The strain along [1-100] under uniaxial stress giving a mean nearest-neighbour distance of 2.6573 Å ± 0.0009 Å for Mg2Cu (P6_222) is sought. Runs are made with PBEsol in VASP. The available settings are limited to -2, -1, 0, +1 and +2 %.

Run 1, at -1 %: 2.6654 Å. Because stretching a crystal usually moves its atoms apart, and the value obtained so far is too high, the search was moved to -2 %. This run gave 2.6579 Å. This meets the target of 2.6573 Å within the tolerance. No further runs were made.